Which share of Ta replaced by Ti brings the volume per atom of TaC (rock salt) to 10.96 Å³? We accept results within 0.05 Å³. Each run is done with UPET 0.3.1 at the PET-OMAD-S level. Runs are only possible at 0, 25, 50, 75 and 100 %.

Run 1 is at 100 % and gives 9.89 Å³. Run one sat at the edge of the available settings. The value it gave was too low. So the search can only move one way from here. Next up is 50 %, which gives 10.44 Å³. A linear estimate from the last two points puts the target near 3 %. We run 0 %, the closest setting. It gives 10.94 Å³. This value is close enough to the target of 10.96 Å³. The search took three runs.

All runs from this page are collected here. They appear in the order they were made.

```json
[
  {"share replaced (%)": 100, "volume per atom (Å³)": 9.89},
  {"share replaced (%)": 50, "volume per atom (Å³)": 10.44},
  {"share replaced (%)": 0, "volume per atom (Å³)": 10.94}
]
```